At which biaxial strain in the (100) plane does the volume per atom of La2ScAlO6 (I4/m) reach 12.130 Å³, within 0.010 Å³? PET-MAD-S 1.6 calculations in UPET 0.3.1 answer this. The available settings are 0, +0.5, +1 and +1.5 %, and no others.

The first run, at 0 %, gives 11.967 Å³. The value so far is too low. Since stretching a crystal usually gives it more volume, the next setting is +0.5 %, which gives 12.046 Å³. From a straight line through the last two points, the target lies at about +1.03 %. At +1 %, the nearest available setting, the run gives 12.124 Å³. The result is close enough to 12.130 Å³, and the search ends here.